### Which of the crystals that contain fluorine came closest to the wanted maximum lasting d-shell moment

Which of 10 crystals that contain fluorine had a maximum lasting d-shell moment of 0.954 μB, within 0.090 μB? To find out, we calculated the maximum lasting d-shell moment of one candidate at a time, using PBEsol+DMFT in w2dynamics 1.1.5 on the bands of Quantum ESPRESSO 7.5. The structures used here came from an earlier relaxation with r2SCAN. DMFT describes the paramagnet at 600 K. For each candidate, the maximum instantaneous d-shell moment was available from earlier calculations, and we gathered these values into the table below.

```
candidate              max. instantaneous moment of a d shell (μB)
CoPtF6 (R-3)                                                 2.917
MnPbPF (P4/nmm)                                              4.087
CaMnPF (P4/nmm)                                              4.264
NaMoF6 (Fm-3m)                                               1.480
Ba2Fe2Se2OF2 (I4/mmm)                                        3.845
MnNiF6 (R-3)                                                 3.080
SrMnPF (P4/nmm)                                              4.494
Ba2PdF6 (I4/mmm)                                             1.865
HfTiF6 (Fm-3m)                                               1.998
Ba2NiF6 (I4/mmm)                                             1.945
```

From earlier results we knew that, for crystals that contain fluorine, the maximum lasting d-shell moment mostly rose with the maximum instantaneous d-shell moment. So when we needed a larger maximum lasting d-shell moment, we looked at candidates with a larger maximum instantaneous d-shell moment. Our first calculation was for CaMnPF, which gave 4.165 μB. We were above the target. Following the rule of thumb, we tried NaMoF6, whose maximum instantaneous d-shell moment of 1.480 μB is smaller. The result was 0.900 μB. This crystal met the target of 0.954 μB within the tolerance, so we stopped.